We seek the biaxial strain in the (11-20) plane at which GaBP2 (P3m1) attains a strain normal to the plane of 0.4 %, within 0.1 %, using PBEsol calculations in VASP 6.6.1. Calculations are, however, available only at -1.6, -0.8, +0.8 and +1.6 %, so the answer must be drawn from these settings alone.

At +0.8 %, the calculation yields -0.4 %. It is known that a crystal that is stretched in a plane usually gets thinner across it. As the result obtained so far is too low, the search moves accordingly to -0.8 %, where the value is 0.4 %. The target of 0.4 % is thereby met to within the tolerance, and the search stops here.